### Target lattice parameter c for InAsO4 (Cmmm) and the pressure that yields it

For InAsO4 (Cmmm), the pressure is changed until the lattice parameter c comes to 3.02 Å, within 0.01 Å. Method: PET-OMat-S. Program: UPET. Runs are available only at 0, 2.5, 5 and 10 GPa.

The search starts at 0 GPa. The result is 3.06 Å. The value is too high, and pressure usually shortens the lattice parameters. So 5 GPa comes next. It gives 3.04 Å. A straight line through the last two runs reaches the target at about 10.0 GPa. The nearest setting available is 10 GPa. It gives 3.02 Å. That is close enough to 3.02 Å. Search done after three runs.